**Finding the biaxial strain in the (10-10) plane that gives MgCd2S3 (P6_3mc) a prescribed volume per atom**

For MgCd2S3 (P6_3mc), the volume per atom depends on the biaxial strain in the (10-10) plane. The aim is to find the setting that gives 24.87 Å³ within a tolerance of 0.03 Å³, and PET-MAD-S 1.6 calculations in UPET are used for this. Calculations can be carried out at the following settings only: -1, 0, +1 and +2 %.

At 0 %, the calculation yields 24.47 Å³.

The next setting is fixed by the observation that stretching a crystal usually gives it more volume. As the present value is too low, the run is made at +1 %. It gives 24.67 Å³.

A straight-line estimate from the last two runs gives approximately +2.0 %. The nearest possible setting, +2 %, is taken, and a value of 24.88 Å³ results.

This meets the target: at +2 %, the value is 24.88 Å³.